Search among crystals that contain cadmium for a target effective electron mass

Task: find which of 12 crystals that contain cadmium had an effective electron mass of 0.094 mₑ, within 0.010 mₑ. The effective electron mass was calculated with LDA (VWN) in FLEUR, one candidate at a time. Before these runs, the structures had been relaxed using PBEsol. The table below records the band gap of the candidates, taken from earlier calculations.

\begin{tabular}{lr}
\hline
candidate & band gap (eV) \\
\hline
MgCd2S3 (P3m1) & 1.4 \\
ZnCd2F6 (P-3m1) & 2.7 \\
Zn2CdHgS4 (P3m1) & 0.6 \\
CdPb3Se2S2 (R3m) & 0.4 \\
CdPbSeS (R3m) & 0.4 \\
ZnCd2S3 (P3m1) & 1.0 \\
CdSn2Cl6 (P-31m) & 1.4 \\
ZnCdSeS (Pmm2) & 0.8 \\
Cd2HgF6 (P-3m1) & 1.7 \\
MgZnCdO3 (P3m1) & 1.1 \\
CdF2 (fluorite) & 2.8 \\
CdSnPbCl6 (P312) & 1.6 \\
\hline
\end{tabular}

Guide for the choice: in earlier results for crystals that contain cadmium, those with a larger band gap mostly also had a larger effective electron mass.

First candidate: MgCd2S3. Its effective electron mass came out as 0.152 mₑ. Above target, so the search went to ZnCd2S3, whose band gap of 1.0 eV is smaller. Result: 0.118 mₑ. From a straight line through the last two points, the target lay at a band gap of about 0.7 eV. Zn2CdHgS4, at 0.6 eV, was the closest match left, and it gave 0.094 mₑ. Its result lay within the tolerance, so this was the crystal looked for. The search ended after three runs.